Search over biaxial strain in the (001) plane for a target in-plane stress of Al4NiCu2Pt (Pmmm)

Calculations with VASP at the r2SCAN level are used to find the biaxial strain in the (001) plane at which Al4NiCu2Pt (Pmmm) has an in-plane stress of 2.759 GPa ± 0.200 GPa. The data set contains runs at -2, -1, +1 and +2 % and at no other settings.

The search starts at -2 %, which gives -1.398 GPa. Value so far: too low. Physically, more stretching needs more tensile stress. The search therefore moves to +1 %, with the result 1.241 GPa. Fitting a straight line to the last two results puts the target near +2.7 %. The run at +2 %, the closest available setting, gives 2.889 GPa. That lies within the tolerance, so no further runs are made.